### The Debye temperature of crystals of space group R-3c and the choice of a crystal

Among 8 crystals of space group R-3c, one with a Debye temperature of 384.1 K, within 10.0 K, is sought. Candidates are calculated one at a time with PBEsol in Quantum ESPRESSO. Each candidate's mean atomic mass, known beforehand, is given below.

| candidate | mean atomic mass (u) |
|---|---|
| CdCO3 | 34 |
| MgSiO3 | 20 |
| AlCl3 | 33 |
| Al2Se3 | 58 |
| CaCO3 | 20 |
| Al2O3 | 20 |
| CaGeO3 | 32 |
| Al2S3 | 30 |

Since earlier results for crystals of space group R-3c mostly pair a higher mean atomic mass with a lower Debye temperature, the search is steered accordingly.

1. The calculation for CaCO3, taken first, yields 499.2 K.
2. Since the result lies above the target, the next candidate should have a higher mean atomic mass. The choice is Al2S3 (30 u), giving 563.4 K.
3. The rule of thumb fails for Al2S3, whose result moved away from the target, so more than the mean atomic mass is at work. The search goes on. Since the result is too high, CdCO3 is taken next, with its higher mean atomic mass of 34 u. It gives 388.7 K.

The crystal sought is thus found, its value meeting the target of 384.1 K within the tolerance.